## Search among crystals that contain iron for a target formation energy

Among 10 crystals that contain iron, the search looks for a formation energy of -0.38 eV/atom, allowing 0.01 eV/atom. Each candidate is calculated separately with SevenNet-l3i5 in SevenNet 0.13.0. Each candidate has a mean nearest-neighbour distance from earlier calculations. These are listed below.

| candidate | structure | mean nearest-neighbour distance (Å) |
|---|---|---|
| Fe2As | P4/nmm | 2.45 |
| FeCo3B2 | Fmm2 | 2.13 |
| Fe2CoNi | Pmma | 2.46 |
| Fe6Ni3Ir2Ru | Cmmm | 2.48 |
| Fe3Co10Pt | P3m1 | 2.44 |
| FeGe | P6/mmm | 2.48 |
| Fe2WB3 | Amm2 | 1.98 |
| FeNi3B2 | Fmm2 | 2.12 |
| FeRu2Sn | Heusler | 2.68 |
| MnFeNi | I4mm | 2.39 |

Earlier results for crystals that contain iron show that those with a larger mean nearest-neighbour distance mostly have a higher formation energy. This guides the choice of candidates. The search starts with Fe3Co10Pt, which gives 0.08 eV/atom. Since the value is above the target, the search moves to a smaller mean nearest-neighbour distance. Fe2WB3, at 1.98 Å, yields -0.38 eV/atom. With -0.38 eV/atom, Fe2WB3 meets the target. The search ends after two runs.